Choosing the share of Cd replaced by Mg for a wanted lattice parameter a of CdHgS2 (R3m)

Question: at which share of Cd replaced by Mg does the lattice parameter a of CdHgS2 (R3m) reach 4.1053 Å, within 0.0030 Å? Calculations with PET-OMAD-S in UPET answer it. Runs are possible only at 0, 33.3, 66.7 and 100 %.

Starting at 0 % gives 4.1409 Å. Because the first run already sits at the end of the available range and its result is too high, the search continues on the one remaining side with 66.7 %, which yields 4.1041 Å.

The result is within tolerance, which ends the search after two runs. Exactly 4.1053 Å would lie at about 64.5 %, interpolated between runs.